CaMg2As2 (P-3m1): biaxial strain in the (0001) plane required for a given minimum direct gap

For CaMg2As2 (P-3m1), the biaxial strain in the (0001) plane giving a minimum direct gap of 1.57 eV, to within 0.02 eV, was sought through a series of calculations with PBEsol in VASP. The available settings were limited to -0.75, 0, +0.75 and +1.5 %, and no runs were made at other values.

At +0.75 %, the starting point, the result was 1.48 eV. Because the value was too low and the direction of change was not yet known, -0.75 % was tried next, with a result of 1.68 eV. From the last two runs, a linear estimate placed the target at roughly +0.07 %. The nearest setting available was 0 %, which gave 1.58 eV. This was within the tolerance, and the search ended.